**Adjusting strain along [100] under uniaxial stress to reach a chosen volume per atom in TiWMo2Te8 (Pmm2)**

This search varies the strain along [100] under uniaxial stress for TiWMo2Te8 (Pmm2). The target volume per atom is 25.70 Å³, within 0.01 Å³. Each run is a calculation with rev-vdW-DF2 in VASP. Calculations can be done at -1.5, -0.75, 0, +0.75 and +1.5 % and at no other setting.

The search starts at 0 %. The result is 25.54 Å³. The value so far is too low. Since stretching a crystal usually gives it more volume, the next setting is +1.5 %. It gives 25.70 Å³. This lies within the tolerance. The search is complete after two runs.